Screening crystals that contain bismuth for a specified effective electron mass

Out of 9 crystals that contain bismuth, I looked for one with an effective electron mass of 0.410 mₑ, within 0.010 mₑ. Each candidate was calculated in turn using PW91 in FLEUR MaX-R8.1. Prior to the calculations reported here, each structure was relaxed with PBEsol.

Earlier calculations give the band gap for every candidate, as shown in the following table.

| candidate | structure | band gap (eV) |
|---|---|---|
| K2NbBiO6 | Fm-3m | 0.47 |
| Bi2SeCl2O | P-4m2 | 0.87 |
| BiF3 | ReO3 type | 3.10 |
| NaBiSe2 | R-3m | 1.12 |
| Na2NbBiO6 | R-3 | 1.14 |
| AlBiO3 | R3c | 2.95 |
| Bi2SeO2 | I4/mmm | 0.52 |
| LuAl2BiO6 | Fm-3m | 2.51 |
| NaBiS2 | R-3m | 1.49 |

Among crystals that contain bismuth, previous results show that the effective electron mass is mostly larger where the band gap is larger, so the choice was guided by the band gap.

The search started with Bi2SeCl2O, giving an effective electron mass of 0.288 mₑ. As this is too low, a crystal with a larger band gap was needed, and LuAl2BiO6, at 2.51 eV, gives 0.251 mₑ. The rule of thumb does not work for LuAl2BiO6, whose result moved away from the target. The band gap is evidently not the whole story, and the search goes on. Since the result is too low, I moved to BiF3, whose band gap is larger at 3.10 eV, and this gives 0.445 mₑ. The last two results give a linear estimate of about 2.99 eV for the band gap. Among those left, AlBiO3 comes nearest at 2.95 eV, and its result is 0.415 mₑ. As this falls within the tolerance, this crystal is the one sought, and no further crystals were examined.